**Finding the pressure at which CdH6C2 (P2_1/c) reaches the wanted minimum direct gap**

The task was to find, by calculation with rVV10 in the unnamed code, the pressure at which CdH6C2 (P2_1/c) has a minimum direct gap of 3.728 eV within 0.009 eV. Keep in mind that we can run it at 0, 2, 4 and 6 GPa, and at no other setting.

The first run, at 2 GPa, gave 3.672 eV.

That is too low, and from one run alone it isn't clear which way to go, so the second run was at 4 GPa. It gave 3.724 eV.

That meets the target within the tolerance, so there was no need to go further. In all, the search used two runs.